Suppose we want the minimum direct gap of SiO2 (P4_2/mnm) to be 7.63 eV, within 0.02 eV. At which strain along [001] under uniaxial stress does this happen? We find out through calculations with G0W0@LDA, run in ABINIT 10.8.3. The structures used here were not relaxed with the same method but had been relaxed beforehand with PBE. Only -1, 0, +1 and +2 % are available as settings for the runs, and any answer must be chosen from among them.

Our first calculation, at +1 %, yields 7.47 eV. The value falls short of the target, but we need a second point to see the trend. At 0 % we obtain 7.62 eV. The result lies within the tolerance, which means the search is finished. Reaching 7.63 eV took two runs.